To find which of 8 films that contain tantalum had an ionisation energy of 5.917 eV (tolerance 0.070 eV), I calculated the ionisation energy candidate by candidate using GPAW with LDA. I used structures that had been relaxed beforehand with PBEsol.

Values of band gap for all candidates were available from earlier calculations, as follows:

| candidate | crystal structure | film | band gap (eV) |
|---|---|---|---|
| ScTaO4(001) | P2/c | 10.2 Å | 3.226 |
| TaAgO3(11-20) | R-3c | 5.5 Å | 2.082 |
| Li4TaAlO6(010) | Amm2 | 15.5 Å | 3.086 |
| BaTa2O6(100) | Pbam | 9.1 Å | 2.692 |
| Ti3Ta2O10(001) | – | 7 Å, Ta at the surface | 0.178 |
| MgTaNbO6(101) | P-42_1m | 8.4 Å | 2.802 |
| TaAlO4(001) | C2/m | 12.3 Å | 3.604 |
| Ta2O5(110) | Cmmm | 11.1 Å | 2.330 |

Earlier results for films that contain tantalum showed that those with a larger band gap mostly had a higher ionisation energy, so I used that to guide the choice. The search began with TaAlO4(001), for which I got 7.244 eV. That was too high, so I took a crystal with a smaller band gap next: Ta2O5(110), with a band gap of 2.330 eV. It gave 6.828 eV. The result was above the target, so the next candidate needed a smaller band gap. I chose TaAgO3(11-20) (2.082 eV), which gave 5.920 eV. The result was within the tolerance, so the search among the crystals ended here after three runs.